Determination of the biaxial strain in the (100) plane at which Cd2SeS (C2/m) attains a target strain normal to the plane

The biaxial strain in the (100) plane at which the strain normal to the plane of Cd2SeS (C2/m) reaches 0.56 %, within 0.10 %, was sought by calculations at the PBE level with GPAW 26.7.0. For this search, computations are limited to the settings -1.5, -0.75, +0.75 and +1.5 %.

The starting point was +1.5 %, for which −1.04 % was found. So far the result is too low. It is known that a crystal that is stretched in a plane usually gets thinner across it. Accordingly, −0.75 % is chosen as the next setting, and 0.59 % is obtained. The target of 0.56 % is thus met within the tolerance, and the search is ended after two runs. The setting at which exactly 0.56 % would be obtained is estimated by interpolation at about −0.709 %.